At which thickness of a film with (001) faces does GeO2 (P4_12_12) reach an electron affinity of 5.822 eV, within 0.004 eV? This is determined by calculations with PBE in CP2K 2026.2. All structures had been relaxed beforehand using r2SCAN. Runs exist for 7.2, 10.8, 14.4 and 18 Å only. Other settings are not covered.

Starting value: 5.774 eV at 7.2 Å. 14.4 Å is run second. The first run used an extreme setting and gave too low a value, which leaves only settings on one side. The value for 14.4 Å is 5.843 eV. Target bracketed by 7.2 Å and 14.4 Å. Next run at 10.8 Å: 5.819 eV. This value meets the target within the tolerance, and the search is finished after three runs.